The aim is to find, among 14 crystals of space group I-42m, one whose mean nearest-neighbour distance is 2.303 Å within 0.030 Å. Candidates are done one at a time, with r2SCAN in VASP. Known beforehand is the mean atomic mass of every candidate:

```
candidate   mean atomic mass (u)
Zn2GaAgSe4                 78.03
GaInCu2S4                  54.98
Ga4SbPN2                   57.45
Au2HgSiSe4                117.31
AlInTl2Se4                108.31
ZnCu2GeTe4                 96.94
Cu2HgSiTe4                108.27
Au2HgSiTe4                141.63
Ti2InAgO6                  41.44
CdAg2GeTe4                113.90
SrZr2PbO6                  57.33
Ag2HgSiTe4                119.35
ZrTi3O8                    30.23
TiFeCu2Se4                 68.34
```

The candidates are crystals of space group I-42m. In earlier results for such crystals, a higher mean atomic mass mostly went with a larger mean nearest-neighbour distance. This rule guides the search.

The search starts with TiFeCu2Se4. The result is 2.418 Å. Since this exceeds the target, the search moves to a lower mean atomic mass. GaInCu2S4 has 54.98 u and gives 2.323 Å. This crystal matches the target. The search ends after two runs.